### Selecting from crystals of space group P-6m2 that contain palladium by density of states near the Fermi level

Among 16 crystals of space group P-6m2 that contain palladium, which one has a density of states near the Fermi level of 0.987 states/eV per atom (within 0.020 states/eV per atom)? We compute candidates singly with PBEsol in GPAW 26.7.0.

We start from the volume per atom of the candidates, which earlier calculations provide and the following table shows.

\begin{tabular}{lr}
\hline
candidate & volume per atom (Å³) \\
\hline
Pd3Ge2 & 16.2 \\
Co3Pd & 11.7 \\
TiPd4Ge & 14.8 \\
Pd4SiGe & 14.3 \\
Cu2PdSn & 16.5 \\
CoNiPd2Ge2 & 12.9 \\
NiPd2IrGe2 & 13.9 \\
Au2PdSn & 20.4 \\
NiAuPd2Ge2 & 14.7 \\
Pd4Bi3Sb & 21.6 \\
AgAu4Pd & 17.0 \\
Au3Pd3Sn2 & 17.1 \\
TiNiPd2Ge2 & 14.2 \\
Pd4PtGe & 14.9 \\
InCuPd2 & 17.4 \\
CuPd2Sb & 17.8 \\
\hline
\end{tabular}

To choose candidates, we use a trend from earlier results: among crystals of space group P-6m2 that contain palladium, a larger volume per atom mostly comes with a lower density of states near the Fermi level. The first candidate is Au3Pd3Sn2, and its density of states near the Fermi level comes out as 0.484 states/eV per atom. Too low, so we turn to a smaller volume per atom and pick Co3Pd (11.7 Å³). The result is 0.983 states/eV per atom. This meets the target 0.987 states/eV per atom, so this crystal is the one we look for. The search ends after two runs.